The task is to find the biaxial strain in the (001) plane at which MgZn2O3 (C2/m) has a volume per atom of 9.75 Å³, to within 0.02 Å³. Calculations with PBEsol, run in VASP 6.6.1, are used for this. Runs can be carried out at -1.5, -0.75, 0, +0.75 and +1.5 %, and at no other setting.

The first run, at -0.75 %, gives 9.53 Å³. The value so far is too low. Since stretching a crystal usually gives it more volume, the next setting is +0.75 %, which gives 9.72 Å³.

The direction was right, but the value is still short of the target. A run further along, at +1.5 %, gives 9.81 Å³. The search ends without a match. Between the neighbouring settings +0.75 % and +1.5 % the result passes the target of 9.75 Å³, yet both results lie outside the tolerance. +0.75 % comes closest, at 9.72 Å³. Linear interpolation puts the target at about +1.00 %.